The degree of spin polarisation near the Fermi level of crystals that contain nickel compared with a target value

Among 12 crystals that contain nickel, a crystal with a degree of spin polarisation near the Fermi level of 32.8 %, within 2.0 %, is sought. Calculations with RPBE in VASP are carried out for one candidate after another. The structures used here were obtained beforehand by relaxation with PBE.

The mean atomic mass of each candidate is already known and is listed below.

```
candidate           mean atomic mass (u)
Ni3Pt (C2/c)                          93
MnFeNi4Pd2 (P-4m2)                    70
Mn2Fe2Ni5Pt (P4mm)                    71
LaNiO3 (R-3c)                         49
FeNi4Pt2 (R-3m)                       97
HfCoNiSi2 (I-4m2)                     70
MnFeNi4Pt2 (C2/m)                     92
MnNi (CsCl type)                      57
MnFeCo2Ni4 (P-4m2)                    58
NiPd (WC type)                        83
Ni4PdPt (R-3m)                        89
Fe7Ni (Im-3m)                         56
```

Among crystals that contain nickel, a higher mean atomic mass has mostly been found together with a higher degree of spin polarisation near the Fermi level in earlier results, and the selection was guided accordingly.

The search begins with MnFeCo2Ni4, which gives 35.8 %. With the result too high, MnNi is taken next, as its mean atomic mass of 57 u is lower. It gives 61.1 %. Against expectation, MnNi gives a value further from the target. The mean atomic mass thus does not account for everything, and further candidates are calculated. Since the value is too high, a candidate with a lower mean atomic mass is chosen. LaNiO3 (49 u) gives 28.2 %. Since the value is too low, a candidate with a higher mean atomic mass is chosen. Fe7Ni (56 u) gives 33.3 %. The target of 32.8 % is matched within the tolerance by this crystal, and the search was closed after four runs.